I search for the biaxial strain in the (110) plane that brings the volume per atom of ReO3 (ReO3 type) to 13.71 Å³ ± 0.01 Å³, calculating with TPSS in VASP. Runs are available at 0, +0.5, +1 and +1.5 % and at no other settings.

I start at 0 % and obtain 13.63 Å³.
So far the result is too low. Because stretching a crystal usually gives it more volume, the next run used +1 %. It gives 13.79 Å³.
Drawing a straight line through the last two results puts the target near +0.50 %. At +0.5 %, the nearest setting, I obtain 13.71 Å³.
This result lies within the tolerance of the target, and I stop after three runs.

All runs from this brief appear below in the order in which they were made.

```
strain (%)  volume per atom (Å³)
0                          13.63
1                          13.79
0.5                        13.71
```